This search covers 16 crystals that contain ruthenium and targets a degree of spin polarisation near the Fermi level of 68.5 % within 3.0 %. The degree of spin polarisation near the Fermi level is calculated for each candidate in turn, with TPSS in VASP. The geometries used here come from earlier relaxations with PBE. We list the known mean atomic mass for each candidate here.

```
candidate   structure  mean atomic mass (u)
La2AlRuO6      P4/mmm                    50
CoRu             Cmmm                    80
SmRuSi         P4/nmm                    93
BaSrRu2O6        Imm2                    52
Zr2VRu3Si3       Amm2                    69
CoIr2Ru          C2/m                   136
Fe2NiRu        P4/mmm                    68
MnNi4Pt2Ru       Pmm2                    98
CoRu             P2/m                    80
TiRuPb2O6      P4/mmm                    66
Sr2NbRuO6        I4/m                    47
Co2RhRu            Cm                    80
AlCdCoRu         P4mm                    75
Co2RuSi       Heusler                    62
AlCoRuSn         P4mm                    76
Sr2TiRuO6      P4/mmm                    42
```

Since earlier results for crystals that contain ruthenium mostly pair a higher mean atomic mass with a lower degree of spin polarisation near the Fermi level, we choose candidates accordingly.

The first result, for MnNi4Pt2Ru, is 10.4 %. The result is below the target. Next is BaSrRu2O6, with a lower mean atomic mass of 52 u, giving 70.5 %. This crystal fits the search, and no further candidates need to be checked.